We seek the biaxial strain in the (001) plane at which the density of Ba2TiSnO6 (Pmm2) comes to 6.284 g/cm³, within 0.020 g/cm³. Each run is a calculation with PBE in VASP 6.6.1. Calculations can be run only at the settings -2, -1, 0, +1 and +2 %.

At 0 %, the calculation yields 6.392 g/cm³. The value so far is too high. It is known that stretching a crystal usually lowers its density. The next setting is therefore +1 %, on the side this points to. It gives 6.319 g/cm³. The value moved toward the target without reaching it. We therefore go on to +2 %, which yields 6.244 g/cm³. The search therefore finds no suitable setting. The target of 6.284 g/cm³ lies between the results of the adjacent settings +1 % and +2 %. Both lie outside the tolerance. The closer one is +1 %, which yields 6.319 g/cm³. Interpolating linearly between the two gives about +1.5 %.